For Tl2BiSb (P4/mmm), runs with PBEsol in Quantum ESPRESSO search for the strain along [001] under uniaxial stress that brings the uniaxial stress to -0.84 GPa, within 0.07 GPa. Sampling is restricted to -2, -1, +1 and +2 %, with nothing in between.

Starting at +1 % yields 0.32 GPa. Next is -2 %, chosen because more stretching needs more tensile stress and the value so far is too high. It gives -0.85 GPa. The target of -0.84 GPa is met within the tolerance, and the search is complete after two runs. Between the runs, an interpolation places exactly -0.84 GPa at about -1.97 %.